This section looks for the share of Se replaced by S at which the band gap of Ga2AgAsSe2 (I-4m2) is 0.884 eV, within 0.020 eV. All runs use HSE06 in VASP. Structures used here come from an earlier relaxation with PBEsol. Calculations can be carried out only at the following settings: 0, 25, 50, 75 and 100 %.

At 0 %, the first run gives 0.854 eV. Because the opening run used the extreme setting and fell short of the target, the remaining options all lie on one side of it. Next in line is 25 %, with a result of 0.896 eV. The target of 0.884 eV is met at 25 %, with 0.896 eV, after two runs. Between the runs, interpolation puts the point of exactly 0.884 eV at about 17.9 %.